Crystals that contain germanium and their densities: finding the one we needed

We had 13 crystals that contain germanium and wanted one with a density of 6.8 g/cm³, give or take 0.1 g/cm³. Each candidate took its own rev-vdW-DF2 calculation in CP2K 2026.2, one after the other.

For every candidate the mean atomic mass was on hand from the start, listed in the table below.

```json
[
  {"candidate": "Si3Ge", "structure": "P3m1", "mean atomic mass (u)": 39},
  {"candidate": "ScGeSbTe4", "structure": "R3m", "mean atomic mass (u)": 107},
  {"candidate": "GeBi2Te4", "structure": "R3m", "mean atomic mass (u)": 143},
  {"candidate": "GeSnO4", "structure": "Pnc2", "mean atomic mass (u)": 43},
  {"candidate": "HfTi3Si2Ge2", "structure": "Pm", "mean atomic mass (u)": 65},
  {"candidate": "Si5Ge2C3", "structure": "P3m1", "mean atomic mass (u)": 32},
  {"candidate": "CsGeCl3", "structure": "cubic perovskite", "mean atomic mass (u)": 62},
  {"candidate": "SiGe5", "structure": "Imm2", "mean atomic mass (u)": 65},
  {"candidate": "Nb2Mo2Si7Ge", "structure": "P4mm", "mean atomic mass (u)": 54},
  {"candidate": "VSiGe", "structure": "I4mm", "mean atomic mass (u)": 51},
  {"candidate": "PdWGe", "structure": "P4/nmm", "mean atomic mass (u)": 121},
  {"candidate": "GeC3", "structure": "P-4m2", "mean atomic mass (u)": 27},
  {"candidate": "GePbAs2", "structure": "R3m", "mean atomic mass (u)": 107}
]
```

We relied on a trend from earlier results for crystals that contain germanium: a higher mean atomic mass mostly came with a higher density.

The search began with GeSnO4, at 6.4 g/cm³.

To bring the value up, the next pick had a higher mean atomic mass. It was Nb2Mo2Si7Ge, whose mean atomic mass was 54 u, and the result was 6.2 g/cm³.

The result for Nb2Mo2Si7Ge moved away from the target, against the rule of thumb, so mean atomic mass was not all that mattered. We went on with the search. With the result below the target, we chose HfTi3Si2Ge2, which had a higher mean atomic mass at 65 u, and got 6.7 g/cm³.

So this crystal was the one, and the search ended.